The task: find, among 10 films that contain indium, a crystal whose band gap is 1.09 eV, within 0.05 eV. Each candidate gets its own LDA calculation in SIESTA 5.4.2. Earlier calculations give the mean nearest-neighbour distance of each candidate:

<table>
<tr><th>candidate</th><th>crystal structure</th><th>film</th><th>mean nearest-neighbour distance (Å)</th></tr>
<tr><td>In2O3(0001)</td><td>R-3c</td><td>4.9 Å</td><td>2.03</td></tr>
<tr><td>GaInBiSb(11-20)</td><td>R3m</td><td>9.1 Å</td><td>2.72</td></tr>
<tr><td>NbInO4(001)</td><td>P2/c</td><td>5.1 Å</td><td>1.90</td></tr>
<tr><td>In2CO(11-20)</td><td>P-6m2</td><td>5.8 Å</td><td>2.17</td></tr>
<tr><td>Li5In4(0001)</td><td>P-3m1</td><td>8.8 Å</td><td>2.82</td></tr>
<tr><td>InN(110)</td><td>zinc blende</td><td>10.6 Å</td><td>2.11</td></tr>
<tr><td>InSe(010)</td><td>Pnnm</td><td>11.1 Å</td><td>2.74</td></tr>
<tr><td>InNiAg(100)</td><td>I4mm</td><td>9.4 Å</td><td>2.53</td></tr>
<tr><td>GaInSb2(11-20)</td><td>P3m1</td><td>6.7 Å</td><td>2.68</td></tr>
<tr><td>InP(10-10)</td><td>wurtzite</td><td>7.3 Å</td><td>2.49</td></tr>
</table>

Among films that contain indium, a larger mean nearest-neighbour distance mostly goes with a smaller band gap, according to earlier results. This guides our next pick.

1. We begin the search with In2CO(11-20) and obtain 0.00 eV.
2. The result falls short, so we pick NbInO4(001), whose mean nearest-neighbour distance is smaller at 1.90 Å. We obtain 2.40 eV.
3. The last two results, on a straight line, place the target at a mean nearest-neighbour distance near 2.05 Å. In2O3(0001) lies closest with 2.03 Å and gives 1.33 eV.
4. We fit a straight line to the last two results and read off a mean nearest-neighbour distance of about 2.06 Å. Next is InN(110), whose mean nearest-neighbour distance of 2.11 Å is closest. It gives 0.50 eV.

After four runs, we stop the search. The rule and the results point to a mean nearest-neighbour distance between 2.03 Å and 2.11 Å, and no candidate we have not yet tried lies in that window. In2O3(0001) comes closest, with 1.33 eV.